Setting the volume per atom of TiN (rock salt) by adjusting the pressure

I search for the pressure at which the volume per atom of TiN (rock salt) comes to 9.24 Å³, accepting a deviation of 0.02 Å³. Each run is an MEAM calculation in LAMMPS 22 Jul 2025. Only the following settings can be computed: 0, 3, 6, 9 and 12 GPa.

Starting at 0 GPa, I get 9.52 Å³. So far the value is too high. From physics, pressure lowers the volume per atom. I therefore continue with 3 GPa, and the result is 9.42 Å³. A straight line through the last two runs reaches the target at about 8.4 GPa. The nearest available setting is 9 GPa, which gives 9.23 Å³. This satisfies the tolerance, so no further run is needed.